Screening crystals that contain potassium for a target elastic constant C44

To find which of 13 crystals that contain potassium has an elastic constant C44 of 33.79 GPa within 4.00 GPa, candidates are calculated one at a time with PBEsol in the unnamed code.

For each candidate, the mean nearest-neighbour distance is already known from earlier calculations:

```
candidate         structure  mean nearest-neighbour distance (Å)
KCdF3      cubic perovskite                                2.374
K2Na3F5              I4/mmm                                2.324
K3W4O12               Im-3m                                2.068
KTiS2                 P-3m1                                2.622
K2ZnCdAs2             P-6m2                                2.861
K4Br3Cl               Im-3m                                3.368
KSnSb                P6_3mc                                3.104
KAgTe                P4/nmm                                3.080
Rb2KNb3O9              P3m1                                2.071
K2TaSbO6              Fm-3m                                2.149
KNaNb2O6                R3m                                2.046
KNaTa2O6             P4/mmm                                2.141
K4I3Cl                Im-3m                                3.580
```

Among crystals that contain potassium, a larger mean nearest-neighbour distance has mostly gone with a lower elastic constant C44 in earlier results, and the search uses this as a guide.

The search starts with KAgTe, whose elastic constant C44 comes out as 9.01 GPa. That is too low, so a crystal with a smaller mean nearest-neighbour distance comes next: KTiS2, whose mean nearest-neighbour distance is 2.622 Å. It gives 36.40 GPa. This crystal is the one that was looked for, so the search ends after two runs.